This section looks for a crystal among 13 films that contain gallium whose electron affinity is 3.709 eV, within 0.010 eV. Candidates are calculated one after another with HSE06 in VASP. Before these calculations, the crystal structures had been relaxed with PBE.

Each candidate's band gap comes from earlier calculations and is shown in the following table.

```
candidate,crystal structure,film,band gap (eV)
GaAlSb2(11-20),R3m,4.4 Å,1.8
Al3GaAs3P(11-20),R3m,10.0 Å,1.5
Al2GaSb3(11-20),P3m1,8.8 Å,1.4
Ga3As2P(010),Imm2,12.0 Å,1.7
Ga2InSbAs2(11-20),P3m1,4.3 Å,1.9
CaGa2As2(11-20),R-3m,4.0 Å,1.7
GaSb(110),zinc blende,11.0 Å,1.1
Ga3SbP2(010),Imm2,18.2 Å,1.2
Ga2InAs3(100),I-4m2,10.4 Å,1.4
AlGaSbAs(11-20),P3m1,8.5 Å,1.8
Ga3SbAsP(11-20),P3m1,8.2 Å,1.6
Ga2In2AsP3(11-20),R3m,10.2 Å,1.6
GaInAs2(11-20),P3m1,8.4 Å,1.7
```

Among films that contain gallium, a larger band gap has mostly gone with a smaller electron affinity in earlier results, and the search uses this as a guide.

1. Starting with Ga3SbP2(010), the calculation gives 3.773 eV.
2. The result exceeds the target. Moving to a larger band gap, the next candidate is Al2GaSb3(11-20) (1.4 eV), which gives 3.841 eV.
3. The result for Al2GaSb3(11-20) moved away from the target, against the rule of thumb, so band gap is not all that counts. The search goes on. Since the value is above the target, a candidate with a larger band gap is chosen: Ga3SbAsP(11-20), at 1.6 eV. Its result is 3.702 eV.

That makes it the crystal sought, and the search stops after three runs.